**Tuning the Fermi velocity of VWC2 (Pmm2) by biaxial strain in the (001) plane**

I wanted to find the biaxial strain in the (001) plane at which VWC2 (Pmm2) had a Fermi velocity of 3.187 ×10⁵ m/s, to within 0.030 ×10⁵ m/s, and ran SCAN calculations in VASP 6.6.1 to find it. I used structures that had been relaxed beforehand with r2SCAN. The calculations could only be run at -4.5, -3, -1.5 and 0 %.

I started at -3 %, which gave 3.269 ×10⁵ m/s.

The value was above the target, but a single run gave no direction, so I tried -4.5 % as well. That gave 3.473 ×10⁵ m/s.

The result moved the wrong way, so the next setting was 0 %, on the opposite side. It gave 3.044 ×10⁵ m/s.

A linear estimate from the previous two points gave about -1.5 %. I ran the nearest available setting, -1.5 %, which gave 3.119 ×10⁵ m/s.

I stopped once it was clear that no setting would work. -3 % and -1.5 % are neighbours, and their results enclosed 3.187 ×10⁵ m/s, but neither came within the tolerance. A straight line through the two results crosses the target at about -2.2 %. The closest actual result was 3.119 ×10⁵ m/s, for -1.5 %.